### Electronic permittivity across crystals of space group I-42d: looking for a match

I am searching 10 crystals of space group I-42d for an electronic permittivity of 2.6, within 0.3, calculating one candidate at a time with r2SCAN+D3(BJ)-ATM in the unnamed code.

Listing the band gap of each candidate, taken from calculations done before:

| candidate | band gap (eV) |
|---|---|
| CO2 | 8.60 |
| SnO2 | 2.91 |
| AlAgS2 | 2.55 |
| GeO2 | 4.58 |
| AgPN2 | 2.40 |
| MgSiAs2 | 1.49 |
| CdSiP2 | 1.58 |
| Ga2SbP | 1.27 |
| AgGaS2 | 1.61 |
| MgSiP2 | 1.58 |

Among crystals of space group I-42d, a larger band gap has mostly gone with a lower electronic permittivity in earlier results, so I let that guide the choice.

Candidate 1 is MgSiP2. Result: 7.7.

Too high. I moved to GeO2, whose band gap is larger (4.58 eV), and got 2.6.

This is within tolerance, so the search ends here after two runs.